### Mn6NiIrN2 (P4/mmm): adjusting the pressure to reach a set density

The task in this exercise is to find the pressure that brings the density of Mn6NiIrN2 (P4/mmm) to 10.42 g/cm³, to within 0.01 g/cm³, using LDA as implemented in the unnamed code. Calculations are available only at the following settings: 0, 2.5, 5 and 10 GPa.

We begin at 0 GPa and obtain 10.35 g/cm³. So far the result is too low. We know that pressure raises the density. Following that, the next run uses 5 GPa and yields 10.50 g/cm³. From a linear estimate based on the last two results, the target lies near 2.3 GPa. At 2.5 GPa, the closest setting, the result is 10.42 g/cm³. That value lies close enough to the target of 10.42 g/cm³, and the search stops after three runs.